We seek the pressure at which Si3Ge (R3m) has a maximum zone-centre phonon frequency without LO shift of 513.33 cm⁻¹, to within 1.00 cm⁻¹, and we use LDA in CP2K 2026.2 to find it. The setting must come from the list 0, 1, 2, 3 and 4 GPa, as these are the only values at which a run is possible.

At 0 GPa, the starting point, the calculation yields 502.34 cm⁻¹. An extreme setting starts the search, and its result falls short of the target. This leaves candidates on one side only. Among them, 1 GPa comes next and gives 508.14 cm⁻¹. A linear estimate from the last two runs places the target near 1.9 GPa. We run at 2 GPa, the closest available setting, and obtain 513.75 cm⁻¹. With this value inside the tolerance, the search stops. It takes three runs in all.